## Which thickness of a film with (010) faces brings BaGa2As2 (P2_1/c) to the wanted surface energy

Here is how I looked for the thickness of a film with (010) faces that brings the surface energy of BaGa2As2 (P2_1/c) to 0.623 J/m², within 0.008 J/m². All runs used PBE in SIESTA 5.4.2. Keep in mind that the calculations can only be done at 5.1, 10.1, 15.2 and 20.2 Å.

I started at 20.2 Å, which gave 0.779 J/m². After the first result came back too high at an end of the range, the search could only go one way. 10.1 Å was next in line and returned 0.767 J/m².

The step was in the right direction but too short, so the next run was at 5.1 Å, giving 0.618 J/m². Since that falls inside the tolerance, no further runs were needed. In total it took three runs.

Below is a table of all the runs described above, in the order I made them.

```
thickness (Å),surface energy (J/m²)
20.2,0.779
10.1,0.767
5.1,0.618
```